The density of HfNbCN (R3m) as a function of strain along [1-100] under uniaxial stress, and where it meets the target

The aim here is a density of 10.56 g/cm³ for HfNbCN (R3m), accurate to 0.01 g/cm³, and the setting to vary is the strain along [1-100] under uniaxial stress. All runs use CHGNet 0.3.0 in the chgnet package. It is worth stating the constraint explicitly: the only settings available for runs are -3, -1.5, 0, +1.5 and +3 %.

A first run at 0 % yields 10.59 g/cm³.

The value so far is too high. Since stretching a crystal usually lowers its density, the next setting should lie on the side this indicates, and so we take +1.5 %, which gives 10.56 g/cm³.

That lies within the tolerance of the target, so the search ends here.